Adjusting the share of Ga replaced by Al to obtain the required band gap in Ga3InO6 (Cm)

The question addressed here is which share of Ga replaced by Al gives Ga3InO6 (Cm) a band gap of 2.6 eV, to within 0.1 eV. Runs are carried out with PBE in VASP 6.6.1. The available runs are restricted to 0, 33.3, 66.7 and 100 %.

A first calculation at 100 % returns 3.1 eV.

The first run was made at one end of the range of settings, and its value came out too high. Only settings on one side of it therefore remain, so 66.7 % was run next, giving 2.6 eV.

The target is reached to within tolerance, and the search ends.